Band gap of crystals that contain bromine: selection of a candidate

The question is which of 13 crystals that contain bromine has a band gap within 0.200 eV of 4.012 eV. G0W0@PBE calculations in ABINIT are done for one candidate at a time. All structures used here had previously been relaxed with PBEsol. Each candidate is listed below with its known mean atomic mass.

```
candidate                   mean atomic mass (u)
TlGeI2Br (Cm)                              122.1
CaBrCl (P2/m)                               51.8
LiBr (rock salt)                            43.4
CsKIBr (P4mm)                               94.7
Cs2BrCl (Heusler)                           95.3
Na3BrCl2 (P-6m2)                            36.6
YTlBr4 (Cmmm)                              102.2
LiBr (wurtzite)                             43.4
MgBr2 (rutile)                              61.4
RbBr (CsCl type)                            82.7
KPbBr3 (cubic perovskite)                   97.2
Cs3BrCl2 (P-3m1)                            91.6
RbPbBr3 (cubic perovskite)                 106.5
```

The choice was guided by earlier results for crystals that contain bromine, in which a higher mean atomic mass mostly comes with a smaller band gap.

1. Starting with Cs3BrCl2, the calculated band gap is 7.292 eV.
2. The value exceeds the target. Next is TlGeI2Br, whose mean atomic mass is higher, at 122.1 u. The result is 1.206 eV.
3. From the last two results, a linear estimate gives roughly 108.0 u for the mean atomic mass. The candidate left that comes nearest is RbPbBr3 (106.5 u). It gives 2.457 eV.
4. The result is too low, so a crystal with a lower mean atomic mass is chosen next: CsKIBr, with 94.7 u. It gives 6.163 eV.
5. A straight line through the last two results puts the target at a mean atomic mass of about 101.5 u. Of the crystals left, YTlBr4 comes nearest, at 102.2 u, and gives 4.729 eV.

Based on the results and the rule used to guide the search, the crystal sought should have a mean atomic mass between 102.2 u and 106.5 u. None of the remaining candidates falls within these limits, so the search was stopped. The nearest value came from YTlBr4 (4.729 eV).